Calculations with LDA in VASP were used to find which of 16 crystals that contain gallium has a Debye temperature of 242.74 K, within 20.00 K. We calculated one candidate at a time. Previous calculations give the volume per atom of all candidates. They are summarised in the table that follows.

```
candidate       structure  volume per atom (Å³)
AlGaIn2Sb4          P-4m2                30.869
GaBP2                 R3m                15.337
AlGaIn2SbAs3           Pm                26.139
GaAlN2               P3m1                10.693
Ga4Sb2AsP             I-4                24.029
GaBSbP               P3m1                18.616
Ga2CS                P3m1                15.420
GaB2SbAs2            P3m1                17.649
Ga2InAs2P            P3m1                22.984
GaSb          zinc blende                27.767
Sc2Al3GaN6           P3m1                 9.254
Sc5GaN6             P-62m                12.521
YGaN2                P3m1                14.247
Al4GaAs5             Imm2                22.417
Al5GaN6              P31m                10.410
GaPd            CsCl type                14.020
```

In earlier results for crystals that contain gallium, crystals whose volume per atom is larger mostly have a lower Debye temperature. We rely on this trend when selecting candidates. Al5GaN6 was calculated first and gave a Debye temperature of 852.87 K. The last result exceeded the target. We therefore moved to a larger volume per atom and calculated GaSb (27.767 Å³), obtaining 264.03 K. With the result above the target, we turned to AlGaIn2Sb4, whose volume per atom of 30.869 Å³ is larger. It yielded 230.07 K. It is therefore the crystal that was looked for. The search required three runs.